### Search over biaxial strain in the (0001) plane for a target band gap of Mg6ZnO7 (R-3m)

To find the biaxial strain in the (0001) plane giving Mg6ZnO7 (R-3m) a band gap of 3.295 eV (tolerance 0.010 eV), a series of LDA calculations was run in SIESTA 5.4.2. Structures were taken from a prior relaxation with PBE. Calculations are available only at the following settings: -1.2, 0, +1.2 and +2.4 %.

The first run, at 0 %, gives 3.376 eV. The value lies above the target. To fix the direction, a further run at +2.4 % is made. It gives 3.166 eV.

A straight line through the last two points meets the target at about +0.9 %, so the next run is at +1.2 %, the nearest available setting. It gives 3.290 eV. The deviation from the target is within the tolerance, which ends the search.